Goal: a band gap of 0.87 eV for Ge4TeSeS2 (Pm), within 0.02 eV, by choosing the biaxial strain in the (001) plane. Method: HSE06@PBE, run in GPAW. The atomic positions and cells had already been relaxed with rev-vdW-DF2. Runs are available only at -1, 0, +1 and +2 %.

The search starts at 0 %, which gives 1.10 eV. This value is too high. One run does not show which way to go. So a second run is made at +1 %, and it gives 1.24 eV.

The last two runs define a straight line. That line hits the target at roughly -1.6 %. The run at -1 %, the nearest setting, gives 0.87 eV. This falls within the tolerance. No further runs are needed.